**Picking one of the crystals that contain lutetium by its band gap**

We go through 14 crystals that contain lutetium one at a time, computing the band gap with PBE in the unnamed plane-wave code, until one lands within 0.2 eV of 3.9 eV.

The table lists the mean nearest-neighbour distance of every candidate, taken from earlier calculations.

```
candidate	structure	mean nearest-neighbour distance (Å)
BaLiLuTeO6	F-43m	2.12
LuTaO4	C2	1.98
Lu4Ti3O12	R-3	2.01
LuHS	P4/nmm	2.44
LuAl2GaO6	R3	1.94
LuB3O6	C2	1.46
LaLu2BiO6	P-3m1	2.24
Lu2Ga8Pd	P4/mmm	2.78
LuMnCoSi2	I-4m2	2.44
Lu3ScS4	Pm-3m	2.68
LuTaP2Cl2	R-3m	2.58
La2LuYO6	Pm	2.28
LuRh3B2	P6/mmm	2.36
LuZrPt4	C2/m	2.83
```

Earlier results for crystals that contain lutetium show that those with a larger mean nearest-neighbour distance mostly have a smaller band gap. This guides the choice of candidates.

The calculation for Lu2Ga8Pd, our first pick, gives 0.0 eV. Since the value is too low, we try LuTaO4, which has a smaller mean nearest-neighbour distance (1.98 Å). Result: 3.0 eV. The result lies below the target. Next is LuAl2GaO6, whose mean nearest-neighbour distance is smaller (1.94 Å), and it yields 3.9 eV. That settles it. This crystal is the one sought, found after three runs.